We look for the pressure that brings the density of SiO2 (rutile) to 4.23 g/cm³, within 0.01 g/cm³, calculating each setting with PBEsol in GPAW. The settings available for the runs are 0, 3, 6, 9 and 12 GPa, and no others.

First setting: 0 GPa. Result: 4.18 g/cm³.

The value so far is too low. Since pressure raises the density, we move to 3 GPa, which gives 4.22 g/cm³.

With 4.22 g/cm³ at 3 GPa, the target is met. In total we needed two runs.